The question here is which share of Ga replaced by Al brings the volume per atom of Ga2TeSeS (Cc) to 27.63 Å³, with a tolerance of 0.01 Å³. The runs were done with HSE06 in VASP. Runs are possible only at the following settings: 0, 25, 50, 75 and 100 %.

Starting at 75 %, we get 27.37 Å³. We are below the target and cannot yet tell which way to move, so we run at 100 %. The result is 27.24 Å³. A linear estimate from the last two runs puts the target near 25 %. We run at 25 %, the closest setting available, and get 27.65 Å³. Since the target falls between the runs at 25 % and 75 %, the next run is at 50 %, in between. The result is 27.59 Å³. Neither 25 % nor 50 % gives a result within the tolerance, although the target of 27.63 Å³ lies between them and no setting lies between the two. Of these, 25 % is closest, with 27.65 Å³. Drawing a straight line between the two results, the target would be reached at about 33 %.